We search 11 crystals of space group Pmmm for one with a formation energy of −2.754 eV/atom, within 0.100 eV/atom. One candidate at a time is calculated with SevenNet-0 in SevenNet 0.13.0. The table below lists the mean atomic mass of each candidate, which is already known.

| candidate | mean atomic mass (u) |
|---|---|
| ZrHfSi2O8 | 37.8 |
| Cu2AuPd6Sn3 | 109.9 |
| TiTaCo2Rh2Ru2 | 94.3 |
| NaZnHI2 | 68.6 |
| HfTaNb2O8 | 56.1 |
| Li2MgAg | 36.5 |
| Fe2CoPt | 91.4 |
| ZrTi3O8 | 30.2 |
| Hf2GeSnO8 | 56.4 |
| Sr3HfF10 | 45.1 |
| NiPtRhRu | 114.4 |

The choice is guided by earlier results for crystals of space group Pmmm. In these, the crystals with a higher mean atomic mass mostly also have a higher formation energy.

We start with Hf2GeSnO8, which gives −2.584 eV/atom.

This is too high, so the next candidate should have a lower mean atomic mass. We take HfTaNb2O8, whose mean atomic mass is 56.1 u. It gives −2.746 eV/atom.

This matches the target of −2.754 eV/atom within the tolerance, so this crystal is the one we are looking for.